We look for the pressure that brings the lattice parameter a of Hf3Nb2C5 (R-3m) to 3.217 Å, allowing a deviation of 0.002 Å. The runs are r2SCAN calculations carried out in VASP 6.6.1. Calculations are available only at 0, 2.5, 5 and 10 GPa, so the answer has to be chosen from among these settings.

The first run, at 0 GPa, gives 3.228 Å. The result up to now is too high. It is known that pressure usually shortens the lattice parameters, so the setting should be changed in that sense, and we therefore try 5 GPa, obtaining 3.209 Å.

A linear estimate based on the last two runs gives about 2.9 GPa. The nearest possible setting, 2.5 GPa, yields 3.218 Å. The result agrees with 3.217 Å to within the tolerance, and no further runs are needed.